### Ba2SnO4 (I4/mmm): finding the right biaxial strain in the (110) plane for a target mean nearest-neighbour distance

So for Ba2SnO4 (I4/mmm), we're looking for the biaxial strain in the (110) plane where the mean nearest-neighbour distance comes out at 2.223 Å, within 0.005 Å. The runs are PBEsol, done in VASP. The choices are -3, -1.5, 0, +1.5 and +3 %. Those are the only settings we can run.

First run: -3 %. Result: 2.175 Å. Right now we are too low. Here is the physics: stretching a crystal usually moves its atoms apart. That points to -1.5 %. The result is 2.197 Å.

A linear estimate from the last two runs says about +0.3 %. Closest available is 0 %. It gives 2.220 Å. That is within the tolerance. We stop here.